Out of 11 crystals that contain lanthanum, we want the one with a mean nearest-neighbour distance of 3.0103 Å within 0.0600 Å. The mean nearest-neighbour distance comes from PBE+D3 calculations in CP2K, done candidate by candidate. The candidates and their known mean atomic mass are listed in the table below.

| candidate | mean atomic mass (u) |
|---|---|
| NaLaAsI (P4/mmm) | 90.93 |
| La2CuO4 (I4/mmm) | 57.91 |
| LaCuSeO (P4/nmm) | 74.36 |
| LaAlO3 (R-3c) | 42.78 |
| LaPb3 (Cu3Au type) | 190.13 |
| LaSe (rock salt) | 108.94 |
| La2MgCu2 (P4/mbm) | 85.84 |
| LaCuO2 (R-3m) | 58.61 |
| LaBi3 (Cu3Au type) | 191.46 |
| LaN (rock salt) | 76.46 |
| La2CuAgSi2 (P-6m2) | 84.23 |

Earlier results tell us that for crystals that contain lanthanum, the mean nearest-neighbour distance is mostly larger when the mean atomic mass is higher. That guides the choice here. First up is LaPb3, with a result of 3.4882 Å. The result is above the target. We move to a lower mean atomic mass and pick LaSe (108.94 u), which gives 3.0348 Å. That is close enough to 3.0103 Å, and this crystal is the one we were after.